So here's the problem: for ScTiBi2O6 (R3), what biaxial strain in the (0001) plane gives a density of 7.899 g/cm³, to within 0.020 g/cm³? We'll work it out with PET-MAD-S 1.6 calculations in UPET 0.3.1. The set of possible runs is limited to -4.5, -3, -1.5 and 0 %.

At -3 %, the first calculation comes out at 8.004 g/cm³. The value so far is too high. We know that stretching a crystal usually lowers its density, so the next setting should lie on the side that corrects this. That points to -1.5 %, which gives 7.896 g/cm³.

So the result falls within the tolerance, and the search is finished after two runs. An interpolation between the runs puts an exact 7.899 g/cm³ at roughly -1.54 %.